We have been working through 13 crystals of space group I-4m2 to find one with a density of 4.450 g/cm³, within 0.100 g/cm³, by calculating the density of each candidate in turn with PBE in VASP 6.6.1.

The following table lists the candidates together with their mean atomic mass, known in advance.

| candidate | mean atomic mass (u) |
|---|---|
| Cd3Se2S | 87.9 |
| Si2C | 22.7 |
| Al3In2As5 | 68.5 |
| Si2Sb5Se | 93.0 |
| KGe3 | 64.2 |
| Al3AsN2 | 30.6 |
| Mg2ZnS3 | 35.0 |
| Al3BN2 | 20.0 |
| GaBiTe2Se | 122.6 |
| Ga5Sb3As2 | 86.4 |
| AgPtTe2 | 139.5 |
| B | 10.8 |
| ZnCd2Se3 | 87.9 |

Within crystals of space group I-4m2, earlier results show the mean atomic mass and the density rising together for the most part, with a higher mean atomic mass mostly meaning a higher density, and this informed the order of the search.

Our starting point was KGe3, for which the calculation gave 4.012 g/cm³. As that fell short of the target, Al3In2As5 followed, a crystal with a higher mean atomic mass (68.5 u), and it gave 4.422 g/cm³. That matches the target of 4.450 g/cm³, and the search was complete.